Selection among films with (11-20) faces that contain phosphorus by ionisation energy

Which of 8 films with (11-20) faces that contain phosphorus has an ionisation energy of 3.888 eV within 0.070 eV? Candidates are calculated one at a time with r2SCAN in the unnamed code. Candidate band gaps from earlier calculations are tabulated below.

| candidate | crystal structure | film | band gap (eV) |
|---|---|---|---|
| Sr2Au2AsP(11-20) | P-6m2 | 8.8 Å | 0.7 |
| CaCuP(11-20) | P6_3/mmc | 4.0 Å | 1.2 |
| NaSnP(11-20) | P6_3mc | 3.9 Å | 1.0 |
| Al2GaIn2P5(11-20) | R3m | 8.0 Å | 1.7 |
| AlBPN(11-20) | P3m1 | 9.5 Å | 1.9 |
| Ga5As2P3(11-20) | R3m | 7.9 Å | 1.4 |
| Al4GaAs4P(11-20) | R3m | 8.0 Å | 1.5 |
| SrCaCu2P2(11-20) | P-3m1 | 8.0 Å | 0.9 |

The choice of candidate follows a trend seen in earlier results for films with (11-20) faces that contain phosphorus. There, a larger band gap mostly comes with a higher ionisation energy. The search starts with Sr2Au2AsP(11-20), which gives 3.770 eV. The last value is too low. Moving to a larger band gap, the next candidate is SrCaCu2P2(11-20), with 0.9 eV. It gives 3.447 eV. The result for SrCaCu2P2(11-20) moved away from the target, contrary to the rule of thumb. The band gap is therefore not the only factor. The search continues. To raise the value, a crystal with a larger band gap is taken: CaCuP(11-20), at 1.2 eV. Its result is 3.842 eV. This is the crystal sought, and the search ends.